# Locating a crystal with a set mean nearest-neighbour distance among crystals that contain oxygen

Which of 10 crystals that contain oxygen has a mean nearest-neighbour distance of 2.2000 Å, within 0.0200 Å? Candidates are run in turn with PBE+D3(BJ) in VASP 6.6.1. The known mean atomic mass of each candidate is listed below.

| candidate | structure | mean atomic mass (u) |
|---|---|---|
| ZrSb2H2O6 | P-3m1 | 39.3 |
| Ga2CO | R3m | 41.9 |
| LiBiO2 | P-6m2 | 62.0 |
| Zn2CdSn3O6 | P4mm | 57.9 |
| Bi2SeO5 | Aem2 | 72.1 |
| AlCuSeO | R3m | 46.4 |
| CuSnO2 | Imma | 53.6 |
| CdSn3O4 | P4mm | 66.6 |
| SO2 | Pmc2_1 | 21.4 |
| KYTaInO6 | P4mm | 52.0 |

Among crystals that contain oxygen, a higher mean atomic mass has mostly gone with a larger mean nearest-neighbour distance in earlier results, and the search uses this to choose the next candidate. The search begins with CuSnO2, for which the result is 2.0286 Å. Too low. Moving to a higher mean atomic mass, CdSn3O4 (66.6 u) is calculated and yields 2.2118 Å. This crystal meets the target, and no further candidates need to be checked.